# Search over biaxial strain in the (110) plane for a target band gap of CaO (rock salt)

The task is to find the biaxial strain in the (110) plane at which the band gap of CaO (rock salt) reaches 3.59 eV, within 0.01 eV. This is determined by calculations with rVV10 in the unnamed plane-wave code. Permitted settings for the runs: -3.6, -2.4, -1.2 and 0 %.

The first run, at -1.2 %, gives 3.54 eV. The value is too low, and the direction of change is not yet known, so a second run is made at -2.4 %, giving 3.48 eV. The linear estimate is -0.2 %. The next run is therefore at 0 %, and it gives 3.59 eV. This is within the tolerance, and the search ends.